The task is to determine at which pressure the mean nearest-neighbour distance of In2PN (P3m1) comes to 2.271 Å within 0.001 Å. Each run is an AM05 calculation in SIESTA 5.4.2. We are restricted to the settings 0, 1, 2 and 3 GPa, and no other runs can be performed.

The first run, at 0 GPa, gives 2.286 Å.

So far the value is too high. Since pressure usually brings the atoms closer together, the next setting should lie on the side that corrects this, and we therefore try 1 GPa, which gives 2.278 Å.

From a linear estimate through the last two runs, the target should lie near 1.9 GPa. The closest setting on offer is 2 GPa, which gives 2.271 Å.

This is within the tolerance of the target, so the search ends here.